**Selecting a crystal with a set band gap from crystals with the rock-salt structure**

Task: find which of 12 crystals with the rock-salt structure has a band gap of 3.9 eV, within 0.2 eV. The band gap is calculated for one candidate at a time with PBEsol0 in PySCF. Crystal structures come from a prior relaxation with PBEsol. The mean atomic mass is available for all candidates beforehand:

| candidate | mean atomic mass (u) |
|---|---|
| PbSe | 143.09 |
| LiCl | 21.20 |
| AlN | 20.49 |
| LiI | 66.92 |
| LiH | 3.97 |
| SrSe | 83.30 |
| SrTe | 107.61 |
| AgCl | 71.66 |
| BaTe | 132.47 |
| CaTe | 83.84 |
| LiF | 12.97 |
| LiBr | 43.42 |

For crystals with the rock-salt structure, the band gap is mostly smaller where the mean atomic mass is higher, according to earlier results. The next candidate is chosen on this basis.

Run 1: CaTe, giving 2.9 eV. Too low. A candidate with a lower mean atomic mass is next, LiI (66.92 u), which gives 5.9 eV. The linear estimate from the last two results is a mean atomic mass of about 78.20 u. The closest candidate left is SrSe, at 83.30 u, which gives 4.0 eV. The crystal therefore meets the target 3.9 eV, which completes the search.